**Which of the crystals that contain sulfur has the wanted effective hole mass**

This section searches 10 crystals that contain sulfur for one with an effective hole mass of 0.42 mₑ. A deviation of 0.02 mₑ is allowed. Each candidate is calculated separately with PBE in FLEUR. A relaxation with PBEsol was done first. The calculations here use the resulting structures.

Earlier calculations give the band gap for every candidate. We collect them in the following table.

```
candidate         band gap (eV)
Mg4CdS5 (I-4m2)             2.7
CaPbS2 (R-3m)               1.7
Na2SnAs2S6 (P-3)            1.0
CaSnS2 (R-3m)               1.2
ZnHgS2 (P3m1)               0.5
Mg2SeS (R-3m)               2.0
Zn3SeS2 (P3m1)              1.6
Cd4TeS3 (P-43m)             0.8
CaMgS2 (P4/mmm)             2.2
CaGeS2 (R-3m)               1.6
```

We use a trend to guide the search. For crystals that contain sulfur, earlier results link a larger band gap to a larger effective hole mass in most cases. The first crystal to be calculated is CaGeS2. It gives 0.39 mₑ. The last result is below the target. So I looked for a larger band gap. CaPbS2 has a band gap of 1.7 eV and gives 0.32 mₑ. Against the rule of thumb, CaPbS2 moved the result away from the target. This shows that the band gap is not all that counts. The search is not finished yet. Since the value is too low, the search moves to a larger band gap. The next candidate is Mg2SeS, with 2.0 eV. It gives 0.41 mₑ. This crystal meets the target. No further candidates need to be checked.